Searching among crystals of space group I-4 for a target band gap

The task is to find which of 15 crystals of space group I-4 has a band gap of 1.078 eV, within 0.100 eV. The band gap is calculated one candidate at a time with HSE06 in VASP. The crystal structures themselves had been relaxed beforehand with a different method, r2SCAN. What we did know from the start is the mean atomic mass of each crystal:

```
candidate	mean atomic mass (u)
Be2GeSnAs4	63.63
Zr2GeSnO8	41.81
ZnBePb2As4	98.56
InCuGeSe4	80.98
ZrAlAgTe4	105.21
HfSnS4	70.91
GaCuHg2S4	82.84
Zn2SiGeSb4	89.81
ZnAgAuGeTe4	119.16
Ga2CdSe4	81.11
CuAgHgSnTe4	125.14
CaCu2GeTe4	93.77
BaZrHfSnO6	62.17
MgZnSiGeP4	39.29
CuAg2AsS4	60.31
```

A helpful pattern from earlier work on crystals of space group I-4 is that those with a higher mean atomic mass mostly have a smaller band gap. We can use that to decide which candidate to try. I started with CaCu2GeTe4, which gives 0.739 eV. The result is below the target. I therefore moved to a crystal with a lower mean atomic mass, namely Zn2SiGeSb4 (89.81 u), which gives 0.720 eV. The result for Zn2SiGeSb4 moved away from the target, against the rule of thumb, so the mean atomic mass is not all that counts. The search goes on. Since the value falls short, the next candidate is GaCuHg2S4, whose mean atomic mass of 82.84 u is lower. The result is 1.022 eV. That is close enough to 1.078 eV, so the search stops with this crystal.